## Matching a wanted ionisation energy within films with (100) faces that contain selenium

The target is an ionisation energy of 4.830 eV, within 0.050 eV, and the candidates are 15 films with (100) faces that contain selenium. Calculations with PBE in the unnamed code are run for one candidate after another.

The following table gives the band gap of the candidates, as obtained in earlier calculations.

| candidate | crystal structure | film | band gap (eV) |
|---|---|---|---|
| Cu2GeSe3(100) | Imm2 | 4.0 Å | 0.61 |
| Sr3Ca3Ti6Se4O14(100) | – | 8 Å, Se at the surface | 0.94 |
| Mg5TeSe3S(100) | Imm2 | 4.3 Å | 2.49 |
| ZnCd2Se2S(100) | I-4m2 | 4.2 Å | 1.97 |
| HgCdSe2(100) | Pmn2_1 | 11.0 Å | 0.89 |
| Pb7SeS6(100) | C2/m | 8.6 Å | 0.75 |
| NaLuSeS(100) | I4_1md | 11.2 Å | 2.30 |
| Cd5Se4S(100) | Imm2 | 4.3 Å | 1.92 |
| Sc4Se2SO3(100) | C2 | 4.4 Å | 1.77 |
| BiSbSe3(100) | Pnma | 5.8 Å | 0.93 |
| Pb6Te2SeS3(100) | C2/m | 19.8 Å | 0.54 |
| Sn4PbTe4Se(100) | I4mm | 4.5 Å | 1.00 |
| La4Se3N2(100) | Pnnm | 14.4 Å | 0.55 |
| Sc2GeTe3Se(100) | Imm2 | 11.6 Å | 0.62 |
| Li3PSe2S2(100) | P-42_1m | 12.3 Å | 1.95 |

Previous results for films with (100) faces that contain selenium point to a common trend, in which candidates with a larger band gap mostly have a higher ionisation energy. This trend is used to pick the next candidate. The first crystal to be calculated is ZnCd2Se2S(100), and the result is 5.739 eV. To bring the value down, the next candidate should have a smaller band gap. The choice is Sr3Ca3Ti6Se4O14(100), at 0.94 eV, which gives 6.698 eV. The value for Sr3Ca3Ti6Se4O14(100) went in the wrong direction, despite what the band gap suggested. The band gap alone does not fix the result, so the search carries on. To bring the value down, the next candidate should have a smaller band gap. The choice is Pb6Te2SeS3(100), at 0.54 eV, which gives 4.583 eV. From the last two points, a straight line predicts a band gap of roughly 0.59 eV. The nearest remaining crystal is Cu2GeSe3(100), with 0.61 eV. It yields 4.787 eV. This crystal is the one that was looked for, so the search ends here.